Our question is simple to state: what share of Hg replaced by Mg brings the lattice parameter b of CdHg3SeS3 (Amm2) to 8.21 Å, to within 0.02 Å? Calculations with PBEsol in VASP will tell us. Runs are available at 0, 33.3, 66.7 and 100 % and at no other settings.

A first calculation at 100 % yields 8.17 Å. The value from the first run, made at the end of the range, is too low. The remaining settings all lie on one side, so 33.3 % comes next. It yields 8.30 Å.

A linear estimate from the last two runs points to about 79 %. The nearest setting available is 66.7 %, and there the result is 8.28 Å. The search ends without a match. The settings 66.7 % and 100 % sit next to each other, and the target of 8.21 Å falls between their results, yet both miss the tolerance. Of the two, 100 % comes closest with 8.17 Å. If we draw a straight line between the two results, it meets the target at roughly 88 %.